# How to set the biaxial strain in the (001) plane so that VMn (CsCl type) reaches a chosen density

To find the biaxial strain in the (001) plane that brings the density of VMn (CsCl type) to 7.811 g/cm³ (within 0.020 g/cm³), I ran a series of PBEsol calculations with Quantum ESPRESSO 7.5. The settings available are -3, -2, -1 and 0 %. No other values can be run.

I started at 0 %, which gives 7.702 g/cm³. The value so far is too low. Since stretching a crystal usually lowers its density, the next setting to try is −1 %, and that gives 7.820 g/cm³.

The result is within the tolerance around the target, which ends the search after two runs. An interpolation between the runs puts exactly 7.811 g/cm³ near −0.92 %.